Setting the volume per atom of GeO2 (rutile) by means of pressure

This section looks for the pressure that gives GeO2 (rutile) a volume per atom of 9.117 Å³, within 0.020 Å³. All runs use PET-OMAD-S in UPET. Calculations are available only at 0, 4, 8 and 12 GPa.

The search starts at 12 GPa. The result is 8.975 Å³.

A result that is too low calls for a change of setting. The change is chosen because pressure lowers the volume per atom. 4 GPa is taken next. It yields 9.257 Å³.

A linear estimate from the last two runs puts the target near 8.0 GPa. The closest setting that can be used is 8 GPa. The run there gives 9.109 Å³.

This is within the tolerance. The search ends here.